Using Quantum ESPRESSO with AM05, we search for the pressure at which the mean nearest-neighbour distance of Mg2Si (antifluorite) comes to 2.72 Å within 0.01 Å. Runs can be carried out at 0, 1.5, 3 and 4.5 GPa but not in between or beyond these settings.

A first calculation at 4.5 GPa yields 2.68 Å. So far the value is too low. Since pressure usually brings the atoms closer together, the next run moves to the side that this points to, with 1.5 GPa, and gives 2.72 Å. This is close enough to the target of 2.72 Å, within the tolerance, and the search ends after two runs.